**Setting number of layers so that GeSnS2 (Pmc2_1) has the wanted band gap**

Target: a band gap of 2.1 eV for GeSnS2 (Pmc2_1), with a tolerance of 0.1 eV. The setting to vary is the number of layers, and the calculations use HSE06@PBE in GPAW. The crystal structures had been relaxed with rev-vdW-DF2 before these calculations. Only the settings 1, 2, 3 and 4 layers are available, so the search is limited to these values.

First setting: 4 layers. Result: 1.0 eV.
The value from the first run, made at the extreme setting, is too low. With only one direction left, we take 2 layers next. The result is 1.6 eV.
Right direction, but still short. Going on to 1 layer gives 2.1 eV.
This is within the tolerance, so the search ends here.